### Finding the biaxial strain in the (0001) plane that gives MgZn2O3 (P3m1) a chosen density

For MgZn2O3 (P3m1), the density should reach 4.714 g/cm³, give or take 0.005 g/cm³. The setting varied is the biaxial strain in the (0001) plane, and each run uses r2SCAN in VASP. Runs are available only at the following settings: -0.75, 0, +0.75 and +1.5 %.

At 0 %, the starting point, the result is 4.742 g/cm³.

Going to +0.75 % is the natural next step, because the value is too high and stretching a crystal usually lowers its density. The run at +0.75 % gives 4.712 g/cm³.

With 4.712 g/cm³ at +0.75 %, the target of 4.714 g/cm³ is met, after two runs in total.